The question is which biaxial strain in the (0001) plane brings the strain normal to the plane of MgZn2CdO4 (R3m) to 1.085 %, within 0.100 %. Calculations with PBE in VASP answer it. Runs are available only at -1.5, -0.75, +0.75 and +1.5 %.

Starting at +0.75 %, the calculation gives -0.552 %.
A crystal that is stretched in a plane usually gets thinner across it. With the value too low, the next run uses -1.5 % and gives 1.105 %.
This meets the target. Result: -1.5 %, 1.105 %, after two runs.